## Selecting from single layers a crystal of given ionisation energy

Calculations with VASP, using r2SCAN+D3(BJ), are performed candidate by candidate in order to find which of 10 single layers has an ionisation energy of 6.21 eV, within 0.10 eV. Before these calculations, the structures were relaxed using PBEsol. Earlier calculations give the band gap of each candidate, as listed in the table below.

| candidate | band gap (eV) |
|---|---|
| ZnCdCl4 | 4.959 |
| GeP | 1.965 |
| SiAs | 1.821 |
| CaZnCl4 | 4.971 |
| GePb3I8 | 2.631 |
| Si3AsP2 | 1.851 |
| PbP | 0.832 |
| Sn3Se4S2 | 1.180 |
| Si3As2P | 1.741 |
| GeSnPb6I16 | 2.421 |

In earlier results for single layers, the band gaps and ionisation energies have mostly risen together, a larger band gap usually meaning a higher ionisation energy. The selection follows this pattern.

1. For CaZnCl4, the first crystal calculated, the ionisation energy is 8.30 eV.
2. Being too high, the result points towards a smaller band gap. The choice falls on GeP (1.965 eV), which gives 5.86 eV.
3. A linear estimate places the target at a band gap of about 2.396 eV, and the remaining candidate nearest to it is GeSnPb6I16, whose band gap is 2.421 eV. Its result is 6.08 eV.
4. Joining the last two results by a straight line suggests a band gap near 2.690 eV. Among those left, GePb3I8 (2.631 eV) is the nearest and gives 6.35 eV.

After four runs, the search ends without a match. The rule that guided it, together with the values obtained, points to a band gap between 2.421 eV and 2.631 eV for a target of 6.21 eV, but no candidate left untried lies in that range. Of the crystals computed, GeSnPb6I16 came closest, with 6.08 eV.